This search examines 12 crystals of space group Fm-3m that contain platinum for a transverse speed of sound of 2.21 km/s, with a tolerance of 0.07 km/s. Each candidate is calculated individually with PBEsol, using VASP 6.6.1.

The volume per atom of each candidate is known from earlier calculations and is listed below.

\begin{tabular}{lr}
\hline
candidate & volume per atom (Å³) \\
\hline
Cu6AuPt & 12.6 \\
Na2PtH6 & 10.5 \\
Rb2PtCl6 & 26.8 \\
Cs2PtCl6 & 29.4 \\
Cs2PtH6 & 19.3 \\
Co7Pt & 11.1 \\
AuPt7 & 15.2 \\
FeNi6Pt & 11.2 \\
Rb2PtH6 & 16.6 \\
Tl2PtCl6 & 25.2 \\
LiPt7 & 14.5 \\
ZnPt6Sn & 15.3 \\
\hline
\end{tabular}

Since earlier results for crystals of space group Fm-3m that contain platinum show a lower transverse speed of sound mostly where the volume per atom is larger, the candidates are chosen with this in view.

The search begins with Cu6AuPt, which gives 2.34 km/s.

Since the result is too high, the search moves to a larger volume per atom. The candidate LiPt7, whose volume per atom is 14.5 Å³, gives 2.20 km/s.

This crystal therefore meets the target of 2.21 km/s, and the search concludes after two runs.